**Determination of the biaxial strain in the (001) plane required for a target in-plane stress in AsTe (rock salt)**

The in-plane stress of AsTe (rock salt) was calculated with VASP at the revTPSS level for several values of the biaxial strain in the (001) plane, until a value of 0.816 GPa was reached within 0.200 GPa. The available settings are restricted to -1, -0.5, +0.5 and +1 %.

The search was started at −1 %, where −1.572 GPa was found. The value obtained so far was too low. Since more stretching needs more tensile stress, the search moved to +0.5 %, which gave 0.775 GPa. With this value, the target is reproduced within the tolerance, and the search was terminated.